At which biaxial strain in the (11-20) plane does the volume per atom of Nb5N6 (P6_3/mcm) come to 11.46 Å³, within 0.03 Å³? This is determined here by calculations with PET-MAD-S 1.6, carried out in UPET 0.3.1. Runs can be performed at -2, -1, 0, +1 and +2 %, and at no settings in between.

We start at -1 %, where the calculation yields 10.99 Å³. At this point the result is too low. It is known that stretching a crystal usually gives it more volume. This points the search toward 0 %, where the value is 11.14 Å³. A straight line through the last two runs reaches the target at about +2.1 %. The nearest available setting is +2 %, which gives 11.45 Å³. This meets the target of 11.46 Å³ within the tolerance, so the search stops after three runs.